# Finding the biaxial strain in the (001) plane that gives TiTaSi4 (Amm2) a chosen mean nearest-neighbour distance

The question is at which biaxial strain in the (001) plane the mean nearest-neighbour distance of TiTaSi4 (Amm2) reaches 2.508 Å, within 0.003 Å. Calculations with PBEsol in VASP answer it. The calculations cover only the settings -0.75, 0, +0.75 and +1.5 %.

A first run is made at 0 %. The result is 2.503 Å. The next run uses +0.75 % and gives 2.517 Å. This choice follows from the last result, which was too low, and from the fact that stretching a crystal usually moves its atoms apart. The search ends without a match. 0 % and +0.75 % are adjacent settings, and their results bracket 2.508 Å. Neither is close enough. 0 % comes closest, at 2.503 Å. Between the two, a straight line crosses 2.508 Å at about +0.27 %.